Tuning the Fermi velocity of W2Mo (CdI2 type) by biaxial strain in the (0001) plane

The question is which biaxial strain in the (0001) plane brings the Fermi velocity of W2Mo (CdI2 type) to 7.6 ×10⁵ m/s, within 0.1 ×10⁵ m/s. Each run uses WC in FLEUR. The geometries come from an earlier relaxation with PBEsol. Available settings for runs: -1.5, -0.75, 0, +0.75 and +1.5 %, and none in between.

At 0 %, the result is 7.9 ×10⁵ m/s. One run cannot tell which way lowers the value. A run at -0.75 % gives 8.0 ×10⁵ m/s. The last two runs, joined by a straight line, point to about +2.25 %. +1.5 % is the closest available and gives 7.6 ×10⁵ m/s. That meets the target of 7.6 ×10⁵ m/s within tolerance. The search stops here, after three runs.